This section determines the pressure for which KHF2 (I4/mcm) has a minimum direct gap of 8.0 eV, with a tolerance of 0.1 eV. The calculations were done with Quantum ESPRESSO 7.5 at the PBEsol level. Calculations are available only at the following settings: 0, 4, 8 and 16 GPa.

The first run, at 4 GPa, gives 7.7 eV. As the value is too low and one run gives no direction, a second calculation is performed at 0 GPa, with the result 7.2 eV.

A straight line through the last two points meets the target at about 6.4 GPa, so the next run is at 8 GPa, the nearest available setting. It gives 8.0 eV. This is within the tolerance, and the search ends.